### Crystals of space group I-4m2 with a target maximum zone-centre phonon frequency without LO shift: a computational search

A crystal with a maximum zone-centre phonon frequency without LO shift of 710.5 cm⁻¹ within 20.0 cm⁻¹ is sought among 14 crystals of space group I-4m2. The calculations, performed one candidate at a time, employ LDA in CP2K. The volume per atom of each candidate, known from earlier calculations, is listed below.

```json
[
  {"candidate": "Ga2InBi2P", "volume per atom (Å³)": 28.4},
  {"candidate": "GaIn2Sb3", "volume per atom (Å³)": 31.7},
  {"candidate": "AlB2AsP2", "volume per atom (Å³)": 14.6},
  {"candidate": "Ga2CuPS2", "volume per atom (Å³)": 18.5},
  {"candidate": "GaIn2As3", "volume per atom (Å³)": 25.8},
  {"candidate": "GaIn2P3", "volume per atom (Å³)": 23.1},
  {"candidate": "ZrGeO4", "volume per atom (Å³)": 12.1},
  {"candidate": "Ge4Sn", "volume per atom (Å³)": 24.0},
  {"candidate": "SiGe5", "volume per atom (Å³)": 21.4},
  {"candidate": "Al3As2P", "volume per atom (Å³)": 21.5},
  {"candidate": "Hg5TeSe4", "volume per atom (Å³)": 29.3},
  {"candidate": "Bi2AsSeCl", "volume per atom (Å³)": 26.6},
  {"candidate": "Si2Ge3Sn", "volume per atom (Å³)": 22.6},
  {"candidate": "GaIn2Bi3", "volume per atom (Å³)": 34.5}
]
```

As earlier results for crystals of space group I-4m2 show, candidates whose volume per atom is larger usually have a maximum zone-centre phonon frequency without LO shift that is lower. The search is steered by this trend.

The first candidate is Al3As2P, with a calculated maximum zone-centre phonon frequency without LO shift of 433.4 cm⁻¹. The value lies below the target. The next candidate, AlB2AsP2, has a smaller volume per atom of 14.6 Å³ and gives 707.1 cm⁻¹. This crystal is therefore the one sought, and the search ends after two runs.